The task is to find which of 9 crystals of space group P-43m has a volume per atom of 6.849 Å³, within 0.500 Å³. The volume per atom is calculated for one candidate at a time with SCAN in VASP.

The following table lists the mean atomic mass, already known, for each candidate.

```json
[
  {"candidate": "AlB3N4", "mean atomic mass (u)": 14},
  {"candidate": "Si5C3", "mean atomic mass (u)": 22},
  {"candidate": "Si7Ge", "mean atomic mass (u)": 34},
  {"candidate": "Ga4PN3", "mean atomic mass (u)": 44},
  {"candidate": "Ga4As3N", "mean atomic mass (u)": 65},
  {"candidate": "Al4SbAs3", "mean atomic mass (u)": 57},
  {"candidate": "Si4Ge3C", "mean atomic mass (u)": 43},
  {"candidate": "GaIn3Sb4", "mean atomic mass (u)": 113},
  {"candidate": "Ga4AsN3", "mean atomic mass (u)": 49}
]
```

For crystals of space group P-43m, earlier results indicate that the volume per atom is mostly larger where the mean atomic mass is higher. This trend is used to select the next candidate.

The first calculation, for Si5C3, gives 12.481 Å³. The result is too high. The next candidate therefore has a lower mean atomic mass: AlB3N4, at 14 u, which gives 6.952 Å³. The value is within the tolerance of the target, so this is the crystal that was looked for, and two runs were needed.